# Adjusting biaxial strain in the (0001) plane to reach a given minimum direct gap in AlInAsP (R3m)

The biaxial strain in the (0001) plane that brings the minimum direct gap of AlInAsP (R3m) to 1.97 eV ± 0.02 eV is sought, using HSE06 in VASP. Geometries come from an earlier relaxation with r2SCAN. The available settings are limited to 0, +1, +2 and +3 %. No other values can be run.

Run 1 is at 0 %: 2.05 eV. The first run already used a setting at the end of the range, and its value came out too high. That leaves only the settings on one side of it, so the next run uses +1 %. It gives 1.97 eV. That meets the target within the tolerance. The search stops here after two runs.